This search looks for the pressure at which TiNi2WSi4 (P2/m) reaches a lattice parameter a of 4.37 Å, within 0.01 Å. I ran the calculations with PET-OMat-S in UPET. Calculations can be carried out at 0, 2, 4 and 8 GPa and at no other setting.

I started at 0 GPa and obtained 4.51 Å. At this point the result is too high. I know that pressure usually shortens the lattice parameters, so the next setting to try is 4 GPa. It gave 4.44 Å.

A straight line through the last two runs reaches the target at about 8.0 GPa. The nearest available setting is 8 GPa, which gave 4.37 Å. The result lies within the tolerance of the target, so no further runs are needed.